**The strain normal to the plane of NbCr2 (cubic Laves) as a function of biaxial strain in the (111) plane**

This section locates, by PET-OMat-S calculations in UPET, the biaxial strain in the (111) plane for which the strain normal to the plane of NbCr2 (cubic Laves) equals -2.3 % within 0.2 %. Calculations are available only at -2, -1, +1 and +2 %.

A first run at -1 % returns 1.2 %.

The value so far is too high. Since a crystal that is stretched in a plane usually gets thinner across it, the next run used +2 %, which gave -2.2 %. This result lies within the tolerance, which ends the search after two runs.